Which of the crystals of space group Pm has the wanted Debye temperature

Which of these 9 crystals of space group Pm comes to a Debye temperature of 390.7 K, within 10.0 K? Each is calculated in turn with PET-OMat-S using UPET 0.3.1.

Below, the mean atomic mass is listed for each candidate. These values are already known.

```
candidate	mean atomic mass (u)
TaNi6Ir2Si3	83
Zn7CdTe4Se2S2	81
ZrTi3Si4	43
Hf3IrSi4	105
Mn3CoB4	33
Al3Ga3In2N8	39
PdPtSi	110
ScAlIn2N4	45
MgCu3O4	35
```

Previous work on crystals of space group Pm shows that their mean atomic masses and Debye temperatures mostly move in opposite directions, which guides the selection. First comes ZrTi3Si4, whose Debye temperature is 581.6 K. The last value is too high. A higher mean atomic mass points to Zn7CdTe4Se2S2, at 81 u, which gives 233.7 K. To raise the result, we choose ScAlIn2N4, whose mean atomic mass of 45 u is lower. The calculation gives 472.9 K. No crystal meeting the condition was found in three runs. Taken together with the guiding rule, the results narrow the wanted mean atomic mass to the interval between 45 u and 81 u. The untried candidates all lie outside it, so the search ends. The closest value obtained was 472.9 K, for ScAlIn2N4.